Out of 15 crystals that contain bismuth, which one has a volume per atom of 9.8 Å³ (within 0.8 Å³)? To find out, we calculated the volume per atom for the candidates one after the other, using SCAN in VASP. We already have the mean atomic mass for all candidates. It is given in the following table.

```
candidate        structure  mean atomic mass (u)
InBi                  R-3m                   162
Ca2TaBiO6             C2/m                    57
Bi2SeO2             I4/mmm                   106
Li3Bi                Fm-3m                    57
BiAsSe4                 Cm                   100
CsMo2BiO8            P-3m1                    55
Al3BiO6                 R3                    39
Cs2AgBiCl6           Fm-3m                    80
BiSb                   R3m                   165
In2Bi         antifluorite                   146
InBi             rock salt                   162
Sr2Pd4BiAsP2          Amm2                    95
Sc2AlBiO6               R3                    42
MgBi2O6            P-42_1m                    60
Ba2TaBiO6             C2/m                    76
```

Previous results for crystals that contain bismuth suggest that the mean atomic mass and the volume per atom tend to rise together: a higher mean atomic mass mostly means a larger volume per atom. We let this guide our choice.

The first candidate is BiAsSe4, and its volume per atom comes out as 27.1 Å³. This is too high, so next we tried a crystal with a lower mean atomic mass: Sc2AlBiO6, whose mean atomic mass is 42 u. It gives 11.5 Å³. Since this is too high, the next candidate should have a lower mean atomic mass. We chose Al3BiO6 (39 u) and got 9.9 Å³. This crystal fits the target of 9.8 Å³, and the search ends after three runs.